## Locating the biaxial strain in the (001) plane at which InSnTe2 (P4/mmm) attains a prescribed in-plane stress

The question here is at which biaxial strain in the (001) plane the in-plane stress of InSnTe2 (P4/mmm) reaches −0.40 GPa, within 0.08 GPa, and calculations with r2SCAN in VASP are used to answer it. The search is confined to the settings -1, -0.5, +0.5 and +1 %, since these are the only ones at which a run can be made.

A first calculation at +0.5 % yields 0.51 GPa. It is known that more stretching needs more tensile stress. With the current value too high, this fixes the side on which the search must continue, and the run with −0.5 % returned −0.40 GPa. The result falls within the tolerance of the target, and the search is complete after two runs.